### Dependence of the mean nearest-neighbour distance of BP (wurtzite) on share of P replaced by Sb, with a search for a set value

The aim is to find the share of P replaced by Sb that brings the mean nearest-neighbour distance of BP (wurtzite) to 2.054 Å within 0.020 Å, using r2SCAN calculations performed in the unnamed plane-wave code. The available runs are restricted to the settings 0, 16.7, 66.7, 83.3 and 100 %.

At 0 %, the first run yields 1.959 Å. Because the initial run was made at the extreme setting and its value was too low, the search could continue in one direction only. At 66.7 % the value is 2.061 Å. The value is within the tolerance of the target, so the search stops here, after two runs in total. Interpolation between the runs places exactly 2.054 Å at about 62.1 %.